For In8Te3Se3S2 (Pm), I need the biaxial strain in the (001) plane that brings the density to 5.40 g/cm³, within 0.01 g/cm³. The runs use r2SCAN+D3(BJ) in VASP. Only -1, 0, +1 and +2 % can be computed, so I stay with those.

The first run, at +2 %, gives 5.21 g/cm³. I need to correct a value that is too low. Given that stretching a crystal usually lowers its density, the setting to try is 0 %. It yields 5.34 g/cm³.

The last two points, joined by a straight line, put the target near −0.9 %. Closest available: −1 %. It gives 5.40 g/cm³. That is within the tolerance, so I stop here.